The goal is a band gap of 1.39 eV, within 0.06 eV. We test 13 crystals that contain indium one by one, using LDA in CP2K 2026.2. Before these calculations, all structures had been relaxed with r2SCAN.

The table lists the mean atomic mass of each candidate, which is already known.

| candidate | mean atomic mass (u) |
|---|---|
| In3BiS6 (P2_1/m) | 74.6 |
| In6Sb5P (Pmm2) | 110.7 |
| Al2GaInSbAs3 (Cm) | 73.1 |
| YScInN3 (Cm) | 48.5 |
| YScInN3 (C2/m) | 48.5 |
| Al2GaIn5Sb2As6 (Pm) | 86.9 |
| TiIn (Pmma) | 81.3 |
| Zn3AlInO6 (R3m) | 39.4 |
| AlGa6InN8 (Cm) | 42.0 |
| YSc2InN4 (R-3m) | 43.7 |
| InAgS2 (Pna2_1) | 71.7 |
| In2CuO4 (spinel) | 51.0 |
| AlGaIn2O6 (Cm) | 42.2 |

In earlier results for crystals that contain indium, a smaller band gap mostly comes with a higher mean atomic mass. Candidates are chosen with this in mind.

1. We start with AlGa6InN8. It gives 1.47 eV.
2. Too high, so a crystal with a higher mean atomic mass is tried: YSc2InN4, at 43.7 u, which gives 0.61 eV.
3. Since this is too low, a crystal with a lower mean atomic mass is taken next: AlGaIn2O6, with a mean atomic mass of 42.2 u, which gives 1.34 eV.

It meets the target within the tolerance. The search ends after three runs.